Question: at which biaxial strain in the (001) plane does the in-plane stress of HfTi3O8 (Cmmm) reach -3.978 GPa, within 0.400 GPa? The answer is obtained from LDA calculations in SIESTA 5.4.2. Calculations are available only at -1, -0.5, +0.5 and +1 %.

An initial calculation at +1 % gives 3.904 GPa.

The result is too high. The next setting, +0.5 %, was taken on the side indicated by the fact that more stretching needs more tensile stress. It gave 1.989 GPa.

By a linear estimate from the two latest runs, the target lies at about -1.06 %. The run is made at -1 %, the nearest possible setting, and gives -4.246 GPa.

This satisfies the tolerance for the target value -3.978 GPa, and the search ends after three runs.